The task is to find, among 10 films with (10-10) faces, one with a maximum atomic spin moment of 2.26 μB to within 0.10 μB. I run LDA in SIESTA for one candidate after another. For the structures, I used the result of a relaxation with PBE done before these runs. The table gives the density of states near the Fermi level of each candidate, taken from earlier calculations.

\begin{tabular}{lrrr}
\hline
candidate & crystal structure & film & DOS within 0.2 eV of the Fermi level (states/eV per atom) \\
\hline
MnFeTe2(10-10) & P-3m1 & 14.4 Å & 0.938 \\
CrSb(10-10) & NiAs type & 10.4 Å & 0.497 \\
CoAg(10-10) & R-3m & 4.7 Å & 1.536 \\
Fe2Si(10-10) & P-3m1 & 13.6 Å & 0.775 \\
FeNi(10-10) & R-3m & 3.6 Å & 1.244 \\
MnTe(10-10) & NiAs type & 11.0 Å & 0.738 \\
Ti2Nb4C3(10-10) & – & 8 Å, Ti at the surface & 0.993 \\
MnZnTe2(10-10) & P-3m1 & 10.7 Å & 0.440 \\
Ta4V2C3(10-10) & – & 8 Å, V at the surface & 0.833 \\
NiPd5(10-10) & P-3m1 & 9.6 Å & 2.026 \\
\hline
\end{tabular}

Earlier results for films with (10-10) faces show that those with a higher density of states near the Fermi level mostly have a smaller value of maximum atomic spin moment. I use this to choose the next candidate. First I calculate MnZnTe2(10-10) and get 4.35 μB. The result is above the target. Next is FeNi(10-10), with a higher density of states near the Fermi level of 1.244 states/eV per atom, which gives 2.95 μB. Linear estimate from the last two runs: a density of states near the Fermi level of about 1.640 states/eV per atom. Of those left, CoAg(10-10) (1.536 states/eV per atom) is nearest and gives 1.89 μB. I did not find a suitable crystal. Based on the results and the guiding rule, the target of 2.26 μB calls for a density of states near the Fermi level between 1.244 states/eV per atom and 1.536 states/eV per atom, and the candidates not yet computed all lie outside that range. Over three runs, the closest result was for CoAg(10-10), with 1.89 μB.